### Search over biaxial strain in the (001) plane for a set mean nearest-neighbour distance of Sn (I4_1/amd)

The question is which biaxial strain in the (001) plane brings the mean nearest-neighbour distance of Sn (I4_1/amd) to 3.01 Å, within 0.01 Å. Calculations with PBEsol in SIESTA 5.4.2 answer it. The available settings are -1, 0, +1 and +2 %. No others can be run.

At +1 %, the first result is 3.07 Å. So far the result is too high. Since stretching a crystal usually moves its atoms apart, the next setting is 0 %. It gave 3.04 Å. Fitting a straight line to the last two points puts the target at about -1.0 %. The run at -1 %, the nearest option, gives 3.01 Å. The result lies within the tolerance. No further runs are needed.